Required share of Ga replaced by Hg for a target distance to the site's neighbours in Ga3AsP2 (Cm)

Task: find the share of Ga replaced by Hg at which the distance to the site's neighbours of Ga3AsP2 (Cm) reaches 2.549 Å, within 0.005 Å. Calculations use PBE in the unnamed plane-wave code. The run grid is fixed at 0, 5.56, 8.33 and 16.67 %. Points between these settings cannot be run.

At 8.33 %, the first calculation gives 2.536 Å. Too low. The direction is not yet known. A probe at 16.67 % gives 2.549 Å. This falls within the tolerance, and the search is done.